Progress report: searching crystals of four elements for a given formation energy

The question is which of 14 crystals of four elements has a formation energy of -3.34 eV/atom, within 0.10 eV/atom. I answer it by calculating the candidates one after another with PBE in VASP.

Before choosing, I collected the mean nearest-neighbour distance of each candidate from earlier calculations, as shown in the following table.

```
candidate,mean nearest-neighbour distance (Å)
AlGaN2O8 (C2),1.4575
LaYAl2O6 (P4/mmm),2.0257
Ba2NbAsO6 (P4/mmm),2.1966
Ba3SrHf4O12 (Im-3m),2.2622
Zn5Cd3Se3S5 (Cm),2.4281
Cs4TaBiF12 (P-3m1),2.3040
YAlGaN3 (Imm2),2.1007
Cs2Zn3TeN2 (P6/mmm),2.5045
TiTa2VC4 (P4/mmm),2.1864
GaIn2As2N (Imm2),2.2893
MnFe4Ni3Pt2 (Pm),2.5263
VNiSi2Ge2 (F222),2.6362
Hf2TiPb3O9 (Cm),2.0844
AlGa5As5P (P3m1),2.4578
```

To choose the next candidate, I relied on earlier results for crystals of four elements: in these, a larger mean nearest-neighbour distance mostly comes with a higher formation energy.

The first calculation, for AlGa5As5P, gives -0.36 eV/atom.

Since the result is too high, I moved to LaYAl2O6, whose mean nearest-neighbour distance is smaller at 2.0257 Å. The result is -3.26 eV/atom.

This crystal meets the target of -3.34 eV/atom, and I stopped the search here.